Which pressure gives ZrTi9Ge6 (Amm2) the lattice parameter c we want

What pressure puts the lattice parameter c of ZrTi9Ge6 (Amm2) at 7.327 Å? Within 0.007 Å is good enough. We try settings one by one with PBEsol in GPAW. Runs are possible at 0, 3, 6 and 9 GPa. That's the full list.

Let's begin at 0 GPa. We get 7.460 Å. Our value is too high. Because pressure usually shortens the lattice parameters, the next step is 3 GPa. It gives 7.412 Å. A linear estimate from the last two runs says about 8.3 GPa. Closest available is 9 GPa. It gives 7.327 Å. That is inside the tolerance. We end the search after three runs.